The task is to find, among 12 crystals that contain magnesium, one whose band gap is 1.63 eV, within 0.20 eV. I calculate candidates one by one with GLLB-SC in GPAW 26.7.0. The structures come from an earlier relaxation with PBEsol, not with the method used here.

I start from the known mean atomic mass of the candidates, listed here.

| candidate | structure | mean atomic mass (u) |
|---|---|---|
| Mg2NF | I4_1/amd | 20 |
| MgZnHgTe3 | Imm2 | 112 |
| MgHgH3F | Amm2 | 41 |
| MgS | zinc blende | 28 |
| CaMg2Sb2 | P-3m1 | 66 |
| MgZnO2 | P4/mmm | 30 |
| MgH2 | Pnma | 9 |
| MgGeN2 | Pna2_1 | 31 |
| CaMg2N2 | P-3m1 | 23 |
| Mg5HgSe5S | Cm | 62 |
| MgO | Pm-3n | 20 |
| MgCd3Te2Se2 | P3m1 | 97 |

The choice follows a trend from earlier results for crystals that contain magnesium: a higher mean atomic mass mostly comes with a smaller band gap.

My first calculation is for CaMg2N2 and gives 4.24 eV. Since the result lies above the target, I pick CaMg2Sb2, whose mean atomic mass is higher at 66 u. It gives 1.72 eV. This lies within the tolerance, so the search ends with this crystal after two runs.